### Screening crystals of space group C222 for a given band gap

This search runs through 11 crystals of space group C222 one at a time, calculating the band gap with AM05 in Quantum ESPRESSO, until one gives 4.66 eV within 0.20 eV. Before these calculations, all structures had been relaxed with r2SCAN.

The candidates and their known mean atomic masses:

```
candidate,mean atomic mass (u)
ZrHf2NbO8,56
Hf3TiO8,59
ZrHf2TiO8,52
ZrHf3O8,63
GaInSb2,107
Ta2NbGe6,99
HfSi2O6,37
Si2GeO6,25
Hf3SnO8,65
AuPdSn8,125
TaNb2Ge6,89
```

The search is guided by earlier results for crystals of space group C222, in which a higher mean atomic mass mostly came with a smaller band gap. The calculation for ZrHf2TiO8 comes first and yields 3.04 eV. Since the value is below the target, the search moves to a lower mean atomic mass. Si2GeO6, at 25 u, yields 4.76 eV. The crystal meets the criterion, so no further candidate is needed. Total: two runs.